Which of 11 crystals that contain aluminium reaches a maximum zone-centre phonon frequency without LO shift of 819.0 cm⁻¹, within 20.0 cm⁻¹? Each candidate is calculated in turn with MACE-MPA-0 in MACE. The table gives the known mean atomic mass of each candidate.

```
candidate     structure  mean atomic mass (u)
Al2Ga3Bi2P3         R3m                 77.40
Al4Sb3As3P4         R3m                 58.70
AlGa7Sb2As6          Pm                 75.51
AlGa3InSbAs4         Cm                 77.24
Al2CoAg            P4mm                 55.19
Ti2Ta2AlRu5        Amm2                 99.00
Nb15Al            Pm-3m                 88.79
AlGa4N5             I-4                 37.59
NbAlO4             Pnc2                 30.65
AlGaIn2P4          Pmm2                 56.28
Al3Cu4AgPt2          Cm                 83.32
```

In crystals that contain aluminium, as earlier results show, the maximum zone-centre phonon frequency without LO shift mostly falls as the mean atomic mass rises, being lower where the mean atomic mass is higher, and the choice follows this. Starting with AlGaIn2P4, the result is 393.6 cm⁻¹. Since the result is too low, NbAlO4 is taken next, with its lower mean atomic mass of 30.65 u. It gives 829.8 cm⁻¹. The crystal sought is thus found, its value meeting the target of 819.0 cm⁻¹ within the tolerance.